Goal of this workflow: an effective hole mass of 0.799 mₑ (within 0.050 mₑ) for GaAlN2 (P3m1), reached by adjusting the biaxial strain in the (0001) plane. Each run is a PBE calculation in PySCF 2.15.1. We started from structures that had been relaxed with PBEsol. The settings available for a run are -1, -0.5, 0, +0.5 and +1 %, and nothing in between.

At -0.5 %, the first calculation comes out at 0.615 mₑ. We are below the target, but one run does not give us a slope. At -1 %, the next run gives 0.600 mₑ. That moved away from the target. We go the other way, to +0.5 %, and get 0.782 mₑ. This is within the tolerance of the target, so the search stops here.

The runs described above are collected below in the order they were made.

```
strain (%),hole mass (mₑ)
-0.5,0.615
-1,0.600
0.5,0.782
```